# Locating the strain along [001] under uniaxial stress at which C (diamond) attains a prescribed transverse speed of sound

Calculations with PBEsol in Quantum ESPRESSO are used to determine the strain along [001] under uniaxial stress at which C (diamond) attains a transverse speed of sound of 12.24 km/s, to within 0.01 km/s. Runs are possible at no settings other than -1, 0, +1 and +2 %, so the question can be answered only to within the spacing of this set.

We begin at 0 %, where the calculation gives 12.20 km/s. The result falls short of the target. With only one run it is not yet known which way the setting should change, so a second run follows at -1 %, and it yields 12.24 km/s. That is close enough to 12.24 km/s, so no further run is needed.